Matching a wanted elastic constant C11 within crystals of three elements

We look for a crystal with an elastic constant C11 of 130.33 GPa, give or take 8.00 GPa, among 13 crystals of three elements. Each candidate is calculated in turn with rigid-ion Morse in LAMMPS 22 Jul 2025. Earlier calculations provide the volume per atom of every candidate, as summarized in the following table.

```
candidate         structure  volume per atom (Å³)
BaGeO3     cubic perovskite                  12.0
MgCoO2                 R-3m                   9.5
MgZnO2                P-4m2                  11.9
ZnSiO3                  R3c                   8.9
MgSc2O4                 R3m                  12.5
MgZn5O6                P3m1                  11.7
Ca4ZnO5                R-3m                  12.7
GdScO3                P-3m1                  13.1
Mg2SnO4              spinel                  11.6
Sc2Ti2O7              Fd-3m                  11.1
ZrNiO3                  R-3                  11.8
MnSnO3                  R32                  12.0
Sr3MgO4              P4/mmm                  15.5
```

In crystals of three elements, as earlier results show, the elastic constant C11 mostly decreases as the volume per atom becomes larger. This served as our guide in the search.

First we calculate ZnSiO3 and obtain 406.17 GPa.

The result is above the target. We therefore pick GdScO3, whose volume per atom is larger at 13.1 Å³, and obtain 180.67 GPa.

Too high, so we move to a larger volume per atom. The candidate Sr3MgO4 has 15.5 Å³ and gives 134.90 GPa.

This crystal therefore meets the requirement, which completes the search after three runs.